This workflow looks for the strain along [110] under uniaxial stress that brings the density of GaBAs2 (P-4m2) to 5.39 g/cm³, allowing a deviation of 0.01 g/cm³, and answers the question with PBEsol calculations in VASP. Calculations are limited to a fixed set of settings, namely -3.6, -2.4, -1.2 and 0 %.

At 0 %, the starting point, the result is 5.36 g/cm³. It is known that stretching a crystal usually lowers its density. With the value so far too low, the workflow continues on the side this indicates and calculates -2.4 %, which yields 5.42 g/cm³.

Drawing a straight line through the two most recent results puts the target near -1.2 %, so the next run uses the closest available setting, -1.2 %, and obtains 5.39 g/cm³. This result lies within the tolerance around the target of 5.39 g/cm³, so the search stops here after three runs.